Using PBEsol+D3 in GPAW 26.7.0, we search for the share of Mg replaced by Zn at which the band gap of Mg2SiGeN4 (Pc) equals 2.69 eV to within 0.02 eV. Before these calculations were made, the crystal structures had been relaxed with a different method, PBE. The only settings at which we can run the calculation are 0, 25, 50, 75 and 100 %.

Our first run is made at 100 % and returns 2.42 eV. A value that is too low at an end of the range tells us which way to go, since settings exist on one side only. The next step is 75 %, and this run gives 2.69 eV. That falls within the tolerance, so no further runs are needed, and the search is complete after two runs.